PET-MAD-S 1.6+D3(BJ) calculations in UPET 0.3.1 locate the strain along [001] under uniaxial stress that gives Sb4Te5Se (C2/m) a density of 6.26 g/cm³, within 0.01 g/cm³. The setup permits calculations at 0, +1, +2 and +3 % and at no other settings.

The search begins at +1 %, which gives 6.23 g/cm³. The current result is too low, and stretching a crystal usually lowers its density. The search therefore tries 0 % next and obtains 6.26 g/cm³. That meets the target of 6.26 g/cm³ within the tolerance, and the search stops.